Using r2SCAN in VASP 6.6.1, we will search for the biaxial strain in the (001) plane at which the in-plane stress of SiO2 (C222_1) comes to 0.688 GPa, allowing a deviation of 0.100 GPa. Before you choose, check which settings are available. The calculations exist only for -2, -1, +1 and +2 %.

At +2 %, the first run comes out at 1.272 GPa. So far the value is too high. Since more stretching needs more tensile stress, the next setting should lie on the side this points to, so we try -1 %. It gives -0.648 GPa. Next, we draw a straight line through the last two points. It meets the target near +1.1 %, so we run at +1 %, the closest setting, and get 0.658 GPa. That is within the tolerance of the target, so the search is finished.